This search aimed to find the share of N replaced by As that brings the effective electron mass of AlN (wurtzite) to 0.29 mₑ, within 0.01 mₑ. All runs used r2SCAN in VASP 6.6.1. Calculations could be set up at 0, 16.7, 50 and 83.3 % and at no other settings.

A first run was made at 50 % and gave 0.22 mₑ. Too low. With only one point the direction was unclear, so we ran a second calculation at 83.3 %, which gave 0.17 mₑ. From a linear estimate through the last two runs, the target lay at about 3 %. We ran the nearest available setting, 0 %, and got 0.31 mₑ. A straight line through the last two runs reached the target at about 12 %. The nearest available setting was 16.7 %, which gave 0.29 mₑ. The value was within the tolerance, so we stopped after four runs.